Mean nearest-neighbour distance of RuO2 (rutile) as a function of biaxial strain in the (001) plane

The question addressed here is at which biaxial strain in the (001) plane the mean nearest-neighbour distance of RuO2 (rutile) comes to 1.8936 Å, allowing a deviation of 0.0040 Å. Calculations with r2SCAN, run in the unnamed code, are used to answer it. Calculations in this data set can be run only at -3, -1.5, 0, +1.5 and +3 %, and no intermediate settings are available.

A first calculation at 0 % returns 1.9338 Å. The result up to here was too high. Given that stretching a crystal usually moves its atoms apart, the appropriate next setting was -1.5 %, and it gave 1.9141 Å. A straight line through the last two runs reaches the target at about -3.1 %. The nearest available setting is -3 %, and the run there gives 1.8945 Å. The result falls within the tolerance around the target 1.8936 Å, which ended the search after three runs.